# Finding the right pressure for a chosen lattice parameter c in Os (hcp)

At which pressure does the lattice parameter c of Os (hcp) reach 4.3071 Å, give or take 0.0010 Å? Calculations with PBEsol in SIESTA 5.4.2 can answer that. Results can be obtained for 0, 2.5, 5 and 7.5 GPa and nothing in between.

At 0 GPa, the first calculation comes out at 4.3148 Å.

Physics gives a clear hint here, since pressure usually shortens the lattice parameters. As the value so far is too high, the next step is 5 GPa, which yields 4.3004 Å.

On a straight line through the last two points, the target sits at about 2.7 GPa. The closest setting available is 2.5 GPa, with a result of 4.3075 Å.

That is within the tolerance, so the search ends here after three runs.